Calculations with PBE+D3(BJ) in CP2K are run on 16 crystals that contain selenium, one after the other, until one has a transverse speed of sound of 1.95 km/s within 0.04 km/s.

For each candidate, the volume per atom from earlier calculations is shown in the table.

<table>
<tr><th>candidate</th><th>volume per atom (Å³)</th></tr>
<tr><td>ZnCd2SeS2 (P3m1)</td><td>24.486</td></tr>
<tr><td>GaCu2BSe4 (I-4)</td><td>19.404</td></tr>
<tr><td>Cd6SeS5 (P-4m2)</td><td>25.900</td></tr>
<tr><td>CdSe (rock salt)</td><td>22.773</td></tr>
<tr><td>MgAlSe2I (P2/m)</td><td>27.212</td></tr>
<tr><td>Mg4ZnSe5 (I4/m)</td><td>20.215</td></tr>
<tr><td>Cd4TeSe2S (P3m1)</td><td>29.588</td></tr>
<tr><td>ZnSe (wurtzite)</td><td>22.871</td></tr>
<tr><td>Cd4TeSe3 (P-43m)</td><td>30.454</td></tr>
<tr><td>Cd3SeS2 (I-4m2)</td><td>26.475</td></tr>
<tr><td>Zn3SeS2 (I-4m2)</td><td>20.616</td></tr>
<tr><td>Cd4TeSeS2 (Pm)</td><td>28.330</td></tr>
<tr><td>AlInSe3 (P6_3/mmc)</td><td>24.347</td></tr>
<tr><td>SnSeS (Imma)</td><td>25.234</td></tr>
<tr><td>Cd2HgSeS2 (P3m1)</td><td>26.879</td></tr>
<tr><td>Zn4Te3Se (P-43m)</td><td>27.061</td></tr>
</table>

Earlier results for crystals that contain selenium show that those with a larger volume per atom mostly have a lower transverse speed of sound. This guides the choice.

The search begins with AlInSe3. The calculated transverse speed of sound is 2.05 km/s.

To bring the value down, a crystal with a larger volume per atom is chosen. This is SnSeS (25.234 Å³), which gives 2.22 km/s.

Contrary to the rule of thumb, the result for SnSeS moved away from the target. The volume per atom is not the only factor here. We go on. To bring the value down, a crystal with a larger volume per atom is chosen. This is MgAlSe2I (27.212 Å³), which gives 1.94 km/s.

This crystal is the one that was looked for.